Let me now determine at which biaxial strain in the (001) plane the in-plane stress of Ge3As4 (I-43d) equals -0.784 GPa to within 0.080 GPa. I calculate it with r2SCAN, running GPAW. Keep in mind that the only settings I am able to compute are -1.6, -0.8, +0.8 and +1.6 %.

My first calculation is at +1.6 %. It gives 0.837 GPa.
I have a value that is too high. Because more stretching needs more tensile stress, the next setting to try is -0.8 %, and it yields -0.370 GPa.
From a straight line through the two latest points I estimate about -1.62 %. So I run at -1.6 %, the nearest setting available, and find -0.840 GPa.
The result lies within the tolerance of the target, so I am done after three runs.